To find which of 13 crystals with the Heusler structure reaches a density of 8.15 g/cm³ within 0.20 g/cm³, the density is calculated for one candidate after another with PET-OMat-S in UPET.

The mean atomic mass of each candidate is already known and is listed below.

| candidate | mean atomic mass (u) |
|---|---|
| TiMnCo2 | 55.17 |
| VFe2Si | 47.68 |
| VMn2Al | 46.95 |
| MnAlCu2 | 52.25 |
| AlCo2Ag | 63.18 |
| GaCu2Ir | 97.26 |
| MnRh2Ge | 83.35 |
| TiAl2Co | 40.19 |
| Eu2CdHg | 154.23 |
| TmInAu2 | 169.42 |
| NaSrHg2 | 127.95 |
| FeRu2Sn | 94.17 |
| CaHoPd2 | 104.46 |

Trend from earlier results, limited to crystals with the Heusler structure: higher mean atomic mass, mostly higher density. Candidates are picked accordingly.

1. For GaCu2Ir, the first candidate, the density comes out as 12.15 g/cm³.
2. Too high. The next choice is TiAl2Co, whose mean atomic mass is lower at 40.19 u. It yields 4.80 g/cm³.
3. The straight line through the last two results reaches the target at a mean atomic mass of about 66.20 u, and AlCo2Ag (63.18 u) is closest among those left. It gives 8.07 g/cm³.

This is the crystal that was looked for, after three runs.